Calculations with rigid-ion Morse in LAMMPS 22 Jul 2025 are used to find out at which pressure the volume per atom of ZnO (zinc blende) equals 11.31 Å³, to within 0.04 Å³. Only the settings 0, 5, 10 and 15 GPa can be computed.

The first run, at 0 GPa, gives 11.66 Å³.
Because pressure lowers the volume per atom, and the value so far is too high, the workflow moves to 10 GPa. This run gives 11.02 Å³.
The last two results define a straight line that reaches the target at about 5.5 GPa. Since the closest setting available is 5 GPa, the next run uses it and gives 11.31 Å³.
With this result inside the tolerance, the workflow stops, having used three runs in total.